Finding the strain along [0001] under uniaxial stress that gives TeO3 (R-3c) a set minimum direct gap

The aim is to find the strain along [0001] under uniaxial stress that gives TeO3 (R-3c) a minimum direct gap of 2.63 eV, to within 0.01 eV. We run calculations with HSE06 in VASP to find it. The relaxation of the structures was done beforehand, with r2SCAN. The runs are limited to 0, +1, +2 and +3 %.

The first result, at 0 %, is 2.89 eV. The search started at one end of the range, and the result was too high. That leaves only the settings on one side. I chose +1 % for the next run. The result was 2.81 eV. A straight line through the last two runs reaches the target at about +3.2 %. The nearest setting we can use is +3 %. It gives 2.63 eV. This is within the tolerance, and the search is finished.